## Looking through crystals that contain aluminium for a target minimum direct gap

Which of 14 crystals that contain aluminium has a minimum direct gap of 6.067 eV, within 0.200 eV? We calculate the minimum direct gap with LDA in Quantum ESPRESSO, one candidate at a time.

For each candidate we already have the volume per atom from previous calculations:

```
candidate,volume per atom (Å³)
Al3SbP2 (P3m1),22.6
GaAlSb2 (P3m1),28.0
Al2O3 (R3m),8.9
GaAl3N4 (P-43m),10.4
AlIn2As3 (Imm2),25.5
NbAlO4 (C2/c),9.2
AlCuO2 (P6_3/mmc),9.6
Al2BAs3 (I-4m2),19.2
Al2InSb3 (Imm2),30.0
AlInAsP (P3m1),23.4
LaScAl2O6 (R32),10.0
Sc2AlN3 (Cmcm),10.1
Al2O3 (R-3),8.8
Sc2AlGaO6 (P-6m2),10.4
```

For crystals that contain aluminium, a larger volume per atom has mostly gone together with a smaller minimum direct gap in earlier results, and this helps us decide which candidate to try.

1. For Al2BAs3, the first candidate, the calculated minimum direct gap is 0.810 eV.
2. Since the result is below the target, we look for a smaller volume per atom. Al2O3 (R-3), at 8.8 Å³, gives 6.111 eV.

Since this is close enough to 6.067 eV, we have found the crystal and stop here after two runs.